# Finding the biaxial strain in the (0001) plane that gives WSe2 (P6_3/mmc) a chosen density

This section searches for the biaxial strain in the (0001) plane that brings the density of WSe2 (P6_3/mmc) to 9.32 g/cm³, to within 0.02 g/cm³, using PET-MAD-S 1.6+D3(BJ) calculations in UPET. Only the settings -2.25, -1.5, -0.75 and 0 % are available for runs.

A first run is made at -0.75 %. It gives 9.20 g/cm³.

Here the value is too low, and stretching a crystal usually lowers its density. This points to -1.5 % as the next setting, which yields 9.31 g/cm³.

The target, 9.32 g/cm³, is reached within the tolerance, so the search ends.